The aim was to find the pressure at which SrCuPbO3 (Imm2) has a lattice parameter c of 12.6319 Å, to within 0.0100 Å, using PBEsol calculations in VASP. Calculations are available only at 0, 2.5, 5 and 10 GPa, so the answer is limited to these settings.

A first calculation at 5 GPa yields 12.5123 Å. It is known that pressure usually shortens the lattice parameters. As the value so far is too low, the search turned to 2.5 GPa, where the result was 12.5714 Å. The last two runs, joined by a straight line, suggest roughly -0.1 GPa, and the nearest setting we could use, 0 GPa, yields 12.6376 Å. This lies within the tolerance around the target of 12.6319 Å, so the search ends after three runs.